You wanted to know what biaxial strain in the (11-20) plane brings the mean nearest-neighbour distance of BaO (NiAs type) to 2.750 Å, give or take 0.001 Å. I ran rigid-ion Morse calculations in LAMMPS to find out. The calculations can only be run at -2.4, -1.6, -0.8 and 0 %.

To begin with I did a run at 0 % and got 2.760 Å.

Because stretching a crystal usually moves its atoms apart, a value that is too high tells you which side of the range to search. I therefore went to -0.8 % and got 2.750 Å.

This meets the target of 2.750 Å. The answer is therefore -0.8 %, with 2.750 Å, found in two runs.